# Searching crystals with the zinc-blende structure for a given isotopically pure lattice thermal conductivity at 300 K

One of 13 crystals with the zinc-blende structure is to be found whose isotopically pure lattice thermal conductivity at 300 K is 400.2 W/(m K), to within 20.0 W/(m K). PET-OMAD-S calculations in UPET 0.3.1 treat one candidate at a time.

The Debye temperature of each candidate is known from earlier calculations and listed below.

| candidate | elastic Debye temperature (K) |
|---|---|
| CdTe | 157.49 |
| InAs | 236.92 |
| SiGe | 409.15 |
| SnC | 449.85 |
| GaSb | 234.37 |
| BN | 1775.31 |
| TiC | 513.77 |
| BeS | 694.35 |
| InSb | 207.13 |
| AlAs | 367.27 |
| BP | 967.84 |
| CdSe | 177.74 |
| AlN | 898.28 |

For crystals with the zinc-blende structure, a higher Debye temperature has mostly gone with a higher isotopically pure lattice thermal conductivity at 300 K in earlier results, and the choice follows this.

For CdTe, the first candidate, the isotopically pure lattice thermal conductivity at 300 K is 7.1 W/(m K). Since the value is too low, the next candidate has a higher Debye temperature: BeS, with 694.35 K. Result: 226.1 W/(m K). A straight line through the last two results puts the target at a Debye temperature of about 1121.14 K. Of those left, BP (967.84 K) is nearest and gives 497.2 W/(m K). A linear estimate puts the target at a Debye temperature of about 869.98 K. AlN, at 898.28 K, is the nearest remaining candidate and gives 310.2 W/(m K). All four runs are done, and none gives the wanted crystal. By the search rule and the results, its Debye temperature should be between 898.28 K and 967.84 K, but no untried candidate falls there. The closest result was 310.2 W/(m K), for AlN.